We sought to identify which of 11 crystals that contain ruthenium has a formation energy of 0.642 eV/atom, to within 0.070 eV/atom, by calculating the formation energy of one candidate at a time with PBEsol in the unnamed plane-wave code. The table below gives the mean nearest-neighbour distance of every candidate as known from previous calculations.

```
candidate           mean nearest-neighbour distance (Å)
Ru8W (I4/mmm)                                    2.6608
ScRuGe (P-62m)                                   2.5795
Al6CoNiRu (Imm2)                                 2.4415
AgRu3 (Cu3Au type)                               2.7130
FeRu5Sn6 (C2/m)                                  2.6512
AlRuBi2O6 (P4/mmm)                               2.0527
Ta2CoRu (P4/mmm)                                 2.6576
Nb2CuRu (P4/mmm)                                 2.7075
Sr2ScRuO6 (Fm-3m)                                2.1145
AlNiRu2 (F-43m)                                  2.5540
Cu2Ru (CdI2 type)                                2.5403
```

For crystals that contain ruthenium, previous calculations indicate that those with a larger mean nearest-neighbour distance mostly also have a higher formation energy, and the next candidate was chosen on this basis. We began with AlRuBi2O6, for which the formation energy was calculated to be −1.418 eV/atom. Since the value was too low, ScRuGe was calculated next, its mean nearest-neighbour distance of 2.5795 Å being larger. The result was −0.826 eV/atom. With the result below the target, the search moved to AgRu3, whose mean nearest-neighbour distance is larger at 2.7130 Å, and obtained 0.617 eV/atom. As the value lies within the tolerance, this is the crystal sought, found after three runs.